Finding the pressure that gives Cu4I3Cl (Cm) a chosen volume per atom

Calculations with PBEsol in VASP 6.6.1 are used to find out at which pressure the volume per atom of Cu4I3Cl (Cm) equals 24.088 Å³, within 0.040 Å³. Only the following settings are available for runs: 0, 0.5, 1 and 2 GPa.

The first run, at 1 GPa, gives 23.848 Å³.

At this stage the value is too low. Physics helps with the next step: pressure lowers the volume per atom. We therefore choose 0.5 GPa, which gives 24.077 Å³.

We have reached the target of 24.088 Å³ within the tolerance, which ends the search.